# Finding the biaxial strain in the (100) plane that gives Y2GeO5 (C2/c) a target mean nearest-neighbour distance

Goal: a mean nearest-neighbour distance of 1.9298 Å (tolerance 0.0005 Å) for Y2GeO5 (C2/c), by adjusting the biaxial strain in the (100) plane. Method: PET-OMat-S in UPET. Only the settings -2.4, -1.2, 0, +1.2 and +2.4 % are open to me for calculations.

I began with a run at 0 %, which gave 1.9327 Å. So far the result is too high. It is known that stretching a crystal usually moves its atoms apart. On that basis I continued with -2.4 %, which gave 1.9266 Å. A straight line through the last two runs reaches the target at about -1.1 %. The nearest available setting is -1.2 %, which gave 1.9297 Å. The result lies within the tolerance of the target, so no further runs are needed.

The following table gives each run I performed, in the order in which it was done.

| strain (%) | mean nearest-neighbour distance (Å) |
|---|---|
| 0 | 1.9327 |
| -2.4 | 1.9266 |
| -1.2 | 1.9297 |